# Candidates among crystals that contain arsenic for a wanted band gap

Here is how I searched 8 crystals that contain arsenic for a band gap of 2.5 eV, within 0.1 eV. The runs used PBE in GPAW, one candidate at a time. Before these runs, the structures were relaxed with a different method, PBEsol.

For guidance I used the mean atomic mass, which is known for all of them:

| candidate | structure | mean atomic mass (u) |
|---|---|---|
| GaIn2AsP2 | Imm2 | 72.7 |
| MgZnAs2O7 | C2 | 32.0 |
| Ga2InAs2N | P3m1 | 69.7 |
| Al4SbAsP2 | Cm | 45.8 |
| AlGaInAs3 | C222_1 | 72.7 |
| AgAsS2 | R-3 | 61.7 |
| In3SbAsP | Imm2 | 95.4 |
| GaIn2AsP2 | I-4m2 | 72.7 |

For crystals that contain arsenic, earlier results show a clear trend. A higher mean atomic mass usually means a smaller band gap. So I picked candidates with that in mind.

I started with GaIn2AsP2 (Imm2), which gave 0.6 eV.

The result was below the target. So I went to a lower mean atomic mass and chose MgZnAs2O7 (32.0 u). That gave 2.5 eV.

That matches 2.5 eV within the tolerance. This is the one. It took two runs.